# Finding the biaxial strain in the (001) plane that gives MnFeNi6 (Fm-3m) a set density

The task was to find the biaxial strain in the (001) plane that brought the density of MnFeNi6 (Fm-3m) to 8.57 g/cm³, within 0.01 g/cm³. Calculations were done with MEAM in LAMMPS. The search was limited to the settings for which runs were possible, namely -2.25, -1.5, -0.75 and 0 %.

We started at 0 %, which gave 8.52 g/cm³. The result so far was too low. It is known that stretching a crystal usually lowers its density, so -1.5 % was chosen next and gave 8.63 g/cm³.

Following a straight line through the previous two runs to about -0.68 %, we ran at the nearest setting, -0.75 %, and obtained 8.58 g/cm³. The value was within the tolerance, which ended the search.